Goal: an ionisation energy of 6.088 eV, within 0.070 eV, among 14 films with (11-20) faces. Candidates are run singly with PBEsol in VASP 6.6.1. The table lists the band gap of every candidate, taken from earlier calculations.

```json
[
  {"candidate": "AgBiS2(11-20)", "crystal structure": "R-3m", "film": "4.1 Å", "band gap (eV)": 2.171},
  {"candidate": "GaSb(11-20)", "crystal structure": "wurtzite", "film": "4.3 Å", "band gap (eV)": 1.249},
  {"candidate": "Zn5Te3S2(11-20)", "crystal structure": "R3m", "film": "4.1 Å", "band gap (eV)": 2.608},
  {"candidate": "Si5Ge(11-20)", "crystal structure": "P3m1", "film": "7.7 Å, H-capped", "band gap (eV)": 1.098},
  {"candidate": "AlAgO2(11-20)", "crystal structure": "P6_3/mmc", "film": "4.3 Å", "band gap (eV)": 1.543},
  {"candidate": "ScAlN2(11-20)", "crystal structure": "P3m1", "film": "10.0 Å", "band gap (eV)": 2.230},
  {"candidate": "MgZn2CdO4(11-20)", "crystal structure": "P3m1", "film": "5.0 Å", "band gap (eV)": 1.442},
  {"candidate": "In2AsP(11-20)", "crystal structure": "R3m", "film": "6.3 Å", "band gap (eV)": 0.451},
  {"candidate": "MgAl2Si2(11-20)", "crystal structure": "P-3m1", "film": "4.1 Å", "band gap (eV)": 0.279},
  {"candidate": "ZnS(11-20)", "crystal structure": "wurtzite", "film": "5.7 Å", "band gap (eV)": 2.809},
  {"candidate": "MgZnS2(11-20)", "crystal structure": "R3m", "film": "5.8 Å", "band gap (eV)": 2.791},
  {"candidate": "Ga2In2SbAs3(11-20)", "crystal structure": "R3m", "film": "6.4 Å", "band gap (eV)": 0.225},
  {"candidate": "SiC3(11-20)", "crystal structure": "R3m", "film": "4.2 Å", "band gap (eV)": 0.493},
  {"candidate": "BeO(11-20)", "crystal structure": "wurtzite", "film": "13.5 Å", "band gap (eV)": 6.130}
]
```

Earlier results for films with (11-20) faces show that those with a larger band gap mostly have a higher ionisation energy. This guides the choice of the next candidate.

ZnS(11-20) is calculated first and gives 6.219 eV. Zn5Te3S2(11-20) follows, chosen for its smaller band gap of 2.608 eV. Result: 5.649 eV. The result is below target. Next is MgZnS2(11-20), with a larger band gap of 2.791 eV, giving 6.065 eV. With this result inside the tolerance, this crystal is the answer. The search ends.